### On the choice of biaxial strain in the (0001) plane for a given in-plane stress of CoNiRuSi6 (P3m1)

The question addressed is which biaxial strain in the (0001) plane brings the in-plane stress of CoNiRuSi6 (P3m1) to −1.3 GPa, within 0.3 GPa. Answers are obtained from MACE-MPA-0 calculations carried out in MACE. Calculations are available only at the following settings: -1.5, -0.75, +0.75 and +1.5 %.

A first calculation is made at +1.5 % and returns 2.8 GPa. The result up to this point is too high. Given that more stretching needs more tensile stress, the setting +0.75 % is examined next. It gives 1.4 GPa. A straight line through the last two results reaches the target at about −0.70 %. The nearest available setting, −0.75 %, gives −1.4 GPa. The target is reached at −0.75 %, where the calculated value is −1.4 GPa.

All runs of this study are tabulated below in the order of their execution.

| strain (%) | in-plane stress (GPa) |
|---|---|
| 1.5 | 2.8 |
| 0.75 | 1.4 |
| −0.75 | −1.4 |